**Finding the biaxial strain in its plane that gives AgF (single layer) the wanted mean nearest-neighbour distance**

At which biaxial strain in its plane does the mean nearest-neighbour distance of AgF (single layer) reach 2.44 Å, within 0.01 Å? To answer this, we ran SevenNet-l3i5 calculations in SevenNet 0.13.0. Runs exist for -2, -1, 0, +1 and +2 % and for no other settings.

The search begins at 0 %, with a result of 2.42 Å. So far the result is too low. We know that stretching a crystal usually moves its atoms apart, so the search moves to +1 %. That run gives 2.44 Å. This is close enough to the target of 2.44 Å, and the search ends after two runs.